Search among crystals of space group Ima2 that contain nitrogen for a given formation energy

The question is which of 10 crystals of space group Ima2 that contain nitrogen reaches a formation energy of -0.748 eV/atom, with a tolerance of 0.040 eV/atom. Candidates are calculated individually with PET-OMat-S in UPET. The table lists the mean nearest-neighbour distance of each candidate, taken from earlier calculations.

```json
[
  {"candidate": "MgSnN2", "mean nearest-neighbour distance (Å)": 2.04},
  {"candidate": "Al2PN", "mean nearest-neighbour distance (Å)": 2.05},
  {"candidate": "ZnGeN2", "mean nearest-neighbour distance (Å)": 1.87},
  {"candidate": "Ta2NbCN2", "mean nearest-neighbour distance (Å)": 2.12},
  {"candidate": "BaCeNCl3", "mean nearest-neighbour distance (Å)": 2.68},
  {"candidate": "TiPbN2", "mean nearest-neighbour distance (Å)": 2.05},
  {"candidate": "MgGeN2", "mean nearest-neighbour distance (Å)": 1.89},
  {"candidate": "MgSiN2", "mean nearest-neighbour distance (Å)": 1.81},
  {"candidate": "HfPbN2", "mean nearest-neighbour distance (Å)": 2.13},
  {"candidate": "Ta3CN2", "mean nearest-neighbour distance (Å)": 2.10}
]
```

The candidates are crystals of space group Ima2 that contain nitrogen. For such crystals of space group Ima2 that contain nitrogen, earlier results link a larger mean nearest-neighbour distance with a lower formation energy in most cases. The choice relies on this link. The first candidate is MgGeN2, with a formation energy of -0.266 eV/atom. To bring the value down, Al2PN is calculated next, with a larger mean nearest-neighbour distance of 2.05 Å. It yields -0.726 eV/atom. With this result the target of -0.748 eV/atom is met, and the search stops after two runs.